This search covers 8 crystals that contain lithium. It seeks an elastic constant C11 of 68.1 GPa (tolerance 2.0 GPa) and calculates it with optB88-vdW in VASP 6.6.1 for one candidate at a time. For each candidate, the mean nearest-neighbour distance from earlier calculations is as follows.

```
candidate	mean nearest-neighbour distance (Å)
LiInAg2 (Heusler)	2.8682
LiAlAg2 (Heusler)	2.7392
Li2S (antifluorite)	2.4706
Li2Te (antifluorite)	2.8207
LiMgBi (half-Heusler)	2.9502
Li2Se (antifluorite)	2.6009
Li2TiAl (Heusler)	2.6759
Li2O (antifluorite)	2.0005
```

Earlier results for crystals that contain lithium show that those with a larger mean nearest-neighbour distance mostly have a lower elastic constant C11. This guides the choice here.

1. The search starts with Li2S, which gives 85.0 GPa.
2. That is too high, so a crystal with a larger mean nearest-neighbour distance is next: Li2TiAl, at 2.6759 Å. It gives 88.4 GPa.
3. For Li2TiAl, the result moved away from the target. Mean nearest-neighbour distance does not tell the whole story, so the search continues. Since the result exceeds the target, the next candidate has a larger mean nearest-neighbour distance. This is LiAlAg2 (2.7392 Å), which gives 95.0 GPa.
4. Against the rule of thumb, LiAlAg2 moved the result away from the target, so mean nearest-neighbour distance alone does not decide. The search continues. Since the value was too high, LiInAg2 was calculated next, as its mean nearest-neighbour distance of 2.8682 Å was larger. The result was 68.5 GPa.

That matches the target of 68.1 GPa, so this is the crystal sought. The search ends after four runs.